Searching films that contain arsenic for a crystal of given work function

Among 12 films that contain arsenic, find one with a work function of 3.763 eV (tolerance 0.080 eV). Calculations: PBEsol in the unnamed plane-wave code, one candidate per run.

The mean nearest-neighbour distance of every candidate is already known from previous calculations:

```
candidate        crystal structure    film  mean nearest-neighbour distance (Å)
GaNiPdAs(010)               Pmn2_1  11.3 Å                                 2.40
FeAsSe(001)                 P2_1/c  10.8 Å                                 2.27
Fe2As(001)                  P4/nmm   5.8 Å                                 2.45
LiMgAs(100)                 P4/nmm   9.8 Å                                 2.55
MoAs2(110)                    C2/m  12.1 Å                                 2.52
Ta2Mo2AsP3(010)                 Cm   8.3 Å                                 2.44
Mn3As2(010)                   C2/m   3.5 Å                                 2.37
ZrRuAs(10-10)                P-62m  17.0 Å                                 2.57
BaHfAs2(11-20)                R-3m   6.0 Å                                 2.77
Ni2AsP(010)                   C2/m   5.2 Å                                 2.22
LaMnAs(100)                 P4/nmm   4.0 Å                                 2.41
Sr2As(100)                  I4/mmm  11.9 Å                                 3.16
```

Among films that contain arsenic, those with a larger mean nearest-neighbour distance have mostly had a smaller work function in earlier results. That guides which candidate to try.

Mn3As2(010) goes first and gives a work function of 4.439 eV. Since the value is too high, the next candidate is ZrRuAs(10-10), whose mean nearest-neighbour distance is larger (2.57 Å). Result: 3.725 eV. So this one matches 3.763 eV, and the search ends here.